One candidate at a time, r2SCAN+D3(BJ) calculations in the unnamed plane-wave code give the electron affinity of 9 films that contain strontium, until one reaches 1.244 eV within 0.060 eV.

Values of the mean nearest-neighbour distance, known from earlier calculations, are available for every candidate:

```
candidate,crystal structure,film,mean nearest-neighbour distance (Å)
Sr2N(11-20),R-3m,7.6 Å,2.37
RbSrCO3F(11-20),P-6m2,13.2 Å,1.84
SrAgBiSe3(010),P2_1/m,4.2 Å,2.69
Sr5TeSe4(001),I4/m,9.4 Å,3.10
SrO2(100),Cmcm,10.3 Å,1.82
Sr2SnO4(110),Cmce,7.8 Å,2.11
SrCaO4(100),I422,12.1 Å,1.82
Sr2HfSnO6(100),I4/m,5.6 Å,2.08
SrCaSbI(110),P4/mmm,9.9 Å,3.18
```

Among films that contain strontium, a larger mean nearest-neighbour distance mostly goes with a larger electron affinity, according to earlier results. This guides the choice of candidates.

The first run, for SrCaSbI(110), yields an electron affinity of 2.846 eV.

The result lies above the target. Next is Sr2HfSnO6(100), whose mean nearest-neighbour distance of 2.08 Å is smaller, and the calculation gives 2.056 eV.

To lower the result, the search moves to a smaller mean nearest-neighbour distance, choosing SrO2(100) (1.82 Å). Its result is 1.252 eV.

This crystal meets the target of 1.244 eV, found after three runs.